### Screening crystals that contain strontium for a target minimum direct gap

Among 15 crystals that contain strontium, we seek one with a minimum direct gap of 3.0 eV (within 0.1 eV). Candidates are calculated singly, with PBEsol in SIESTA, until one meets this. Each candidate's formation energy, known from earlier work of this kind, is given in the table that follows.

```
candidate         structure  formation energy (eV/atom)
SrHf2PbO6              Pmm2                     -3.1377
Sr2ZrTiO6              Amm2                     -3.5055
KSrH3      cubic perovskite                     -0.0915
SrLi4N2            I4_1/amd                     -0.6487
Sr2LaTaO6               R-3                     -3.2909
BaSrZr2O6             I-42m                     -3.5212
Sr2VGaO6              Fm-3m                     -2.7759
Sr4Sb2O              I4/mmm                     -1.7474
Sr2TeSe                R-3m                     -2.0046
Sr3Te2Se              P-6m2                     -1.8714
SrNiF6                 R-3m                     -2.6686
Sr2VInO6              Fm-3m                     -2.6300
SrAu2S4              I4_1/a                     -0.7239
BaSrO4               Pmn2_1                     -2.0297
SrCaZr2O6              Pmm2                     -3.4974
```

Within crystals that contain strontium, earlier calculations suggest that a higher formation energy usually comes with a smaller minimum direct gap. That tendency guides which candidate is tried next. The first candidate is Sr3Te2Se, whose minimum direct gap comes out as 2.6 eV. As the result lies below the target, the next choice is BaSrO4, with a lower formation energy of -2.0297 eV/atom. It gives 2.9 eV. BaSrO4 meets the target with 2.9 eV, after two runs.